Calculations with r2SCAN in the unnamed plane-wave code tell us at which biaxial strain in the (001) plane the density of ThGa2 (I4_1/amd) equals 9.060 g/cm³ within 0.020 g/cm³. The available runs use -0.8, 0, +0.8 and +1.6 %, and nothing lies in between.

We start at 0 % and obtain 9.271 g/cm³. So far the value is too high. We know that stretching a crystal usually lowers its density. This points to +0.8 % as the next setting, and it yields 9.164 g/cm³. A linear estimate from the last two runs puts the target near +1.58 %. We run the nearest available setting, +1.6 %, and obtain 9.057 g/cm³. The search ends here, since the result matches 9.060 g/cm³ within the tolerance.